Which of 10 crystals that contain manganese has a density of 9.08 g/cm³, within 0.10 g/cm³, is determined by calculating the density for one candidate at a time with PBEsol in VASP 6.6.1.

For every candidate, the mean atomic mass is available in advance, as listed here.

| candidate | mean atomic mass (u) |
|---|---|
| Sr3Mn2O7 (I4/mmm) | 40 |
| BaY2MnO5 (Immm) | 50 |
| MnNiAs (Pmm2) | 63 |
| MgMnSb2 (P4/nmm) | 81 |
| MnFeCo2Pd4 (Pmm2) | 82 |
| MnFeCo3Ni3 (P4mm) | 58 |
| MnAlCdCu (P4mm) | 64 |
| HfNb2MnP2 (Pmn2_1) | 80 |
| Mn6Zn2SeC (P4/mmm) | 55 |
| Mn2S3 (R-3c) | 41 |

For crystals that contain manganese, earlier results indicate that the density is mostly higher where the mean atomic mass is higher. Candidates are chosen accordingly. The density of BaY2MnO5, taken first, comes out as 6.09 g/cm³. With the result too low, HfNb2MnP2 is calculated next, as its mean atomic mass of 80 u is higher. The value obtained is 9.02 g/cm³. This is the crystal that was looked for. The search is concluded after two runs.